**Dependence of the volume per atom of RhSn (P2_13) on pressure**

For RhSn (P2_13), the pressure was sought at which the volume per atom equalled 16.74 Å³ to within 0.02 Å³. The volume per atom was calculated with r2SCAN using VASP 6.6.1. Runs were possible only at the following settings: 0, 1.5, 3 and 4.5 GPa.

A first calculation was carried out at 0 GPa and gave 17.17 Å³. The current value was too high, and because pressure lowers the volume per atom, the search turned to the side this implied. At 3 GPa the result was 16.87 Å³. From a linear estimate based on the last two runs, the target was expected at about 4.3 GPa. The next run, at 4.5 GPa, gave 16.74 Å³. The value was within the tolerance, so the search concluded after three runs.